**Adjusting the share of Sc replaced by Y to set the lattice parameter a of Sc3AlInN5 (Imm2)**

The question here is which share of Sc replaced by Y brings the lattice parameter a of Sc3AlInN5 (Imm2) to 3.145 Å within 0.009 Å, and we address it with SevenNet-l3i5 in SevenNet 0.13.0. Because the runs could be performed only at 0, 33.3, 66.7 and 100 %, the search for the wanted value is restricted to these settings.

The search opens with a run at 100 %, which gives 3.334 Å. With the first run at a limit of the range and its value too high, the search could move in one direction only. It turned next to 66.7 %, and the result was 3.265 Å.

A straight line through the last two runs reaches the target at about 9 %. The nearest available setting is 0 %, which gives 3.145 Å. This meets the target of 3.145 Å within the tolerance, and the search stops.